### Finding the pressure at which Nb2GaC (P6_3/mmc) attains a target density

To find the pressure that gives Nb2GaC (P6_3/mmc) a density of 7.95 g/cm³ within 0.01 g/cm³, I ran a series of PBEsol calculations with the unnamed plane-wave code. I could run the calculations only at the following settings: 0, 0.3, 0.7, 1.5, 3 and 5 GPa.

My first calculation was made at 0.3 GPa and gave 7.84 g/cm³.

The last result was too low, and because pressure raises the density, the following run used 3 GPa. It returned 7.95 g/cm³. With this value inside the tolerance, I ended the search, having made two runs.